Determination of the biaxial strain in the (010) plane at which ScAlN2 (C2/m) attains a specified density

At which biaxial strain in the (010) plane does the density of ScAlN2 (C2/m) come to 4.15 g/cm³, to within 0.01 g/cm³? This is answered here by PBE calculations using VASP. Calculations are available only at the settings -1.6, -0.8, 0, +0.8 and +1.6 %.

The first run, at 0 %, gives 4.09 g/cm³. So far the value is too low. It is known that stretching a crystal usually lowers its density, and the search is therefore moved to -0.8 %, where 4.15 g/cm³ results. Agreement with the target within the tolerance is reached, and the search is closed, two runs having been made.